Adjusting biaxial strain in the (001) plane to reach a target mean nearest-neighbour distance for GaAs (zinc blende)

Search over biaxial strain in the (001) plane for GaAs (zinc blende): the mean nearest-neighbour distance should come to 2.5158 Å within 0.0020 Å. Calculations: SevenNet-0, SevenNet 0.13.0. Calculations can be done at -1.5, 0, +1.5 and +3 % only.

The first run, at +1.5 %, gives 2.5026 Å.

So far the result is too low. Because stretching a crystal usually moves its atoms apart, the search moves to +3 %. The result there is 2.5157 Å. That lies close enough to the target of 2.5158 Å, and the search stops here after two runs.